For ZrV (CsCl type), I searched for the strain along [001] under uniaxial stress that gives a volume per atom of 18.200 Å³ within 0.008 Å³, using calculations with PBEsol in VASP 6.6.1. My calculations are limited to the settings -1.2, 0, +1.2 and +2.4 %.

I began with a run at 0 %, which gave 18.148 Å³. Because stretching a crystal usually gives it more volume, and my value was too low, I tried +1.2 % next and obtained 18.199 Å³. Because this result is within the tolerance of the target, I did not need any further runs.